Searching films that contain ruthenium for a target density of states near the Fermi level

Which of 9 films that contain ruthenium has a density of states near the Fermi level of 0.51 states/eV per atom, within 0.03 states/eV per atom? The density of states near the Fermi level is calculated with PBEsol in the unnamed code for one candidate at a time.

Earlier calculations give the mean nearest-neighbour distance of each candidate, as listed below.

```
candidate            crystal structure                     film  mean nearest-neighbour distance (Å)
Ti4Al6Ni5Ru5(110)                    –  10 Å, Ti at the surface                                 2.49
NiPd2RuGe2(001)                  P-4m2                    6.4 Å                                 2.53
TiTaNb2Ru4(010)                      –  12 Å, Ti at the surface                                 2.61
Co3Ru3Si3Ge2Sn(100)                  –  14 Å, Sn at the surface                                 2.34
Ni5Pd3Ru2(110)                       –   9 Å, Ru at the surface                                 2.53
Al2RhRu(110)                    P4/mmm                    8.4 Å                                 2.54
IrRuSi2(110)                    P4/mmm                   10.5 Å                                 2.46
AlNiRuSi3(101)                       –  13 Å, Al at the surface                                 2.32
Al3NiRu(110)                      I4mm                    4.3 Å                                 2.45
```

The choice of candidates rests on earlier results for films that contain ruthenium: in these, a larger mean nearest-neighbour distance usually comes with a higher density of states near the Fermi level.

For Ni5Pd3Ru2(110), the first candidate, the calculated density of states near the Fermi level is 1.41 states/eV per atom.

Too high a result calls for a smaller mean nearest-neighbour distance. The choice falls on AlNiRuSi3(101), whose mean nearest-neighbour distance is 2.32 Å, and it gives 0.43 states/eV per atom.

The last two results, joined by a straight line, point to a mean nearest-neighbour distance of about 2.34 Å. The next candidate is Co3Ru3Si3Ge2Sn(100), whose mean nearest-neighbour distance of 2.34 Å comes closest, and it gives 0.57 states/eV per atom.

Taken together, the results and the rule that guided the search place the wanted crystal at a mean nearest-neighbour distance between 2.32 Å and 2.34 Å. None of the candidates not yet computed falls in this interval, so the search ends without a match. The closest result is that of Co3Ru3Si3Ge2Sn(100), at 0.57 states/eV per atom.